### Finding the biaxial strain in the (0001) plane at which MgGeN2 (P3m1) reaches the wanted density

For MgGeN2 (P3m1), I look for the biaxial strain in the (0001) plane at which the density comes to 4.25 g/cm³, within 0.01 g/cm³, using PBE+D3(BJ) in GPAW. I can run the calculations at -1, -0.5, 0, +0.5 and +1 % and at no other settings.

I start at 0 % and get 4.31 g/cm³. So far the value comes out too high. I choose +0.5 % next because stretching a crystal usually lowers its density, and it gives 4.27 g/cm³.

Since the last step goes the right way without getting there, I try +1 %, further on, and get 4.24 g/cm³. That result is close enough to 4.25 g/cm³, and the search ends after three runs.